Using rSCAN in GPAW, we look for the number of layers that brings the electron affinity of GeC (P6_3/mmc) to 4.201 eV, with a tolerance of 0.080 eV. The structures used here come from an earlier relaxation with rev-vdW-DF2. The available settings are limited to 1, 2, 3 and 5 layers.

The first calculation is done at 2 layers. It comes out at 3.817 eV. Too low so far. To see which way the value moves, we make a second run at 1 layer, which gives 2.752 eV. The last step went the wrong way, so we try 3 layers, on the other side. It gives 4.159 eV. That is within the tolerance, so the search ends here.